## Locating the shear strain between [110] and [001] at which SiGe (zinc blende) reached the desired band gap

We sought the shear strain between [110] and [001] at which SiGe (zinc blende) had a band gap of 0.55 eV, within 0.02 eV, and answered the question with TPSS in VASP 6.6.1. Only the settings 0, +1.8, +3.6 and +5.4 % were open to calculation.

The first run, at 0 %, gave 0.62 eV. The first run used the extreme setting at one end of the available range, and its value was already too high. Only settings on one side of it could therefore bring the value down, and the next run used +1.8 %, which gave 0.54 eV. The result was therefore close enough to the target of 0.55 eV, and no further runs were made.